# Search among crystals with the zinc-blende structure for a specified value of the band gap

Which of 9 crystals with the zinc-blende structure has a band gap of 1.51 eV, to within 0.10 eV, is determined by calculating one candidate after another with G0W0@r2SCAN in VASP. Prior to these calculations, all structures had been relaxed with r2SCAN.

The mean atomic mass of each candidate is already known and is listed in the following table.

| candidate | mean atomic mass (u) |
|---|---|
| PbS | 119.63 |
| MgSe | 51.64 |
| AlAs | 50.95 |
| MgO | 20.15 |
| BeSe | 43.99 |
| SiSn | 73.40 |
| MgTe | 75.95 |
| ZnTe | 96.49 |
| InP | 72.90 |

In earlier results for crystals with the zinc-blende structure, the mean atomic mass and the band gap mostly change in opposite directions. This relation, limited to crystals with the zinc-blende structure, served as a guide in the search. The calculation for MgTe, chosen as the first candidate, gives 4.02 eV. A crystal with a higher mean atomic mass is required because the result lies above the target. PbS, with a mean atomic mass of 119.63 u, is calculated next and gives 1.18 eV. With the result below the target, ZnTe is selected next for its lower mean atomic mass of 96.49 u. This yields 2.44 eV. A mean atomic mass between 96.49 u and 119.63 u is indicated by the search rule together with the results obtained so far. Since no untried candidate has a mean atomic mass within these bounds, no further calculations were carried out. The closest result, 1.18 eV, was obtained for PbS.